## Searching crystals that contain gallium for a target band gap

The search asks which of 12 crystals that contain gallium has a band gap of 0.4 eV, within 0.1 eV. The band gap is calculated with optB88-vdW in CP2K 2026.2, one candidate at a time. Structural relaxation was done in a separate, earlier step with PBE, and the values here were computed on the resulting structures.

The table below gives the mean atomic mass of each candidate, which was already known before the search began.

| candidate | mean atomic mass (u) |
|---|---|
| Ga2In4AsP5 (Pm) | 69.04 |
| GaInO3 (R32) | 46.51 |
| Al3Ga2SbAs4 (R3m) | 64.18 |
| ScGaBN3 (P3m1) | 27.92 |
| ScAlGaN3 (C2/c) | 30.61 |
| Al2GaBN4 (Pm) | 23.82 |
| GaInSbAs (Pmm2) | 95.31 |
| K3GaP2 (C2/c) | 41.49 |
| VGaC2 (P6_3mc) | 36.17 |
| AlGaIn2N4 (Pmm2) | 47.80 |
| GaInBN3 (P3m1) | 39.56 |
| Sc2AlGaN4 (Pmm2) | 30.33 |

The choice of candidates followed a trend seen in earlier results for crystals that contain gallium, where a higher mean atomic mass mostly comes with a smaller band gap.

The search starts with ScGaBN3, whose band gap comes out at 2.3 eV. Since the value lies above the target, the search moves to a higher mean atomic mass and takes Al3Ga2SbAs4 (64.18 u), which yields 0.0 eV. The result is too low. A crystal with a lower mean atomic mass is chosen next, namely AlGaIn2N4, with 47.80 u, and the calculation gives 0.4 eV. That result matches the target of 0.4 eV, so this crystal is the one that was sought.